## Finding the share of Sb replaced by P for a set heat capacity at 300 K in ScSb (rock salt)

The search varies the share of Sb replaced by P until the heat capacity at 300 K of ScSb (rock salt) matches 23.04 J/(K·mol of atoms) within 0.09 J/(K·mol of atoms), using PET-OMAD-S in UPET. Only the settings 0, 25, 50, 75 and 100 % are available for this search.

A first run at 100 % returns 22.41 J/(K·mol of atoms). The opening run takes the outermost setting and falls short of the target. No setting lies further out, so the next candidate is 75 %. It gives 23.03 J/(K·mol of atoms). The value falls within the tolerance of the target, which ends the search.